Searching crystals of space group Cm that contain tin for a given shear modulus

I look for a shear modulus of 49.2 GPa, within 2.0 GPa, among 11 crystals of space group Cm that contain tin. The calculations are done with r2SCAN in the unnamed plane-wave code, one crystal at a time. The table below lists the mean nearest-neighbour distance of every candidate, taken from earlier calculations.

```
candidate	mean nearest-neighbour distance (Å)
ZrHf2SnO8	2.0547
Cu2HgSnTeSeS2	2.4236
Si9Ge2Sn	2.3774
SiGe2Sn	2.4568
GeSn2Te3Se	2.8542
Si2Ge4SnPb	2.4706
Si7Ge3SnC5	2.0267
Si6GeSn	2.3881
Si7Ge4Sn	2.3905
Sn4TeSe2S5	2.6336
SiGe6Sn4C	2.3129
```

Earlier results tell me that, for crystals of space group Cm that contain tin, the shear modulus mostly goes down when the mean nearest-neighbour distance goes up. This guides which candidate I try next.

1. I start with Si9Ge2Sn, whose shear modulus comes out at 61.4 GPa.
2. That is too high, so I turn to a crystal with a larger mean nearest-neighbour distance: SiGe2Sn, at 2.4568 Å. It gives 48.4 GPa.

This is near enough to 49.2 GPa, and I take this crystal as the one sought.